For Mn3Ni3Sn2 (Pm), the strain along [100] under uniaxial stress was sought at which the volume per atom equalled 14.17 Å³ to within 0.01 Å³. The volume per atom was calculated with MACE-MPA-0 using MACE 0.3.16. The calculations were restricted to -2.4, -1.2, 0, +1.2 and +2.4 %, and no other settings were available.

The first run, at +2.4 %, gave 14.38 Å³. The current value was too high, and because stretching a crystal usually gives it more volume, the search turned to the side this implied. At 0 % the result was 14.25 Å³. A linear estimate put the target at approximately -1.5 %. The closest setting that could be used was -1.2 %, where the result was 14.17 Å³. The value was within the tolerance, so the search concluded after three runs.